## Searching crystals that contain oxygen for a target Debye temperature

14 crystals that contain oxygen are candidates. Target Debye temperature: 731.2 K, within 20.0 K. Each is calculated in turn with PBEsol in GPAW. Earlier calculations give the volume per atom of each candidate:

| candidate | structure | volume per atom (Å³) |
|---|---|---|
| Ni3Pb2O2 | R-3m | 15.6 |
| MgZn2CdO4 | Pm | 12.8 |
| ZrGe2SnO8 | C222 | 12.3 |
| SrSiO3 | cubic perovskite | 9.8 |
| BaO | rock salt | 21.0 |
| GeO2 | P4_2/mnm | 9.5 |
| Hf2GeSnO8 | Cmm2 | 11.7 |
| BaSrZnTeO6 | F-43m | 12.9 |
| ZnIn4CdO8 | F-43m | 13.3 |
| BaSiO3 | Amm2 | 13.1 |
| YVPb2O6 | Amm2 | 15.3 |
| RbKSn2O3 | R-3m | 21.9 |
| Ba2TaAlO6 | Fm-3m | 12.6 |
| BaCdC2O6 | R-3m | 13.5 |

The choice is guided by earlier results for crystals that contain oxygen: where the volume per atom is larger, the Debye temperature is mostly lower.

YVPb2O6 first: 233.7 K. That is too low, so the next candidate has a smaller volume per atom: GeO2, with 9.5 Å³. It gives 732.3 K. This crystal meets the target of 731.2 K within tolerance. Search ends.